Tuning the mean nearest-neighbour distance of Ta5W2C7 (R-3m) by biaxial strain in the (0001) plane

This section determines the biaxial strain in the (0001) plane at which the mean nearest-neighbour distance of Ta5W2C7 (R-3m) reaches 2.2207 Å, within 0.0010 Å, using PBE calculations in the unnamed code. Calculations are available only at the settings 0, +0.75, +1.5 and +2.25 %.

The first run, at 0 %, gives 2.2130 Å. It is known that stretching a crystal usually moves its atoms apart. As the result so far is too low, the search moves to +0.75 %, where the value is 2.2203 Å. The result therefore matches the target of 2.2207 Å within the tolerance, and no further runs are needed.